The question here is at which biaxial strain in the (0001) plane the strain normal to the plane of FeCoSi4 (R-3m) reaches -2.0 %, within 0.3 %. We answer it with PBEsol calculations in VASP 6.6.1. Keep in mind that calculations can be run only at -2.4, -1.2, +1.2 and +2.4 %, so the answer has to be one of these settings.

The first run, at +1.2 %, gives -1.2 %.

The result so far is too high, and a crystal that is stretched in a plane usually gets thinner across it. On that basis the search continues with +2.4 %, which returns -2.2 %. That is close enough to the target of -2.0 %, and the search stops after two runs.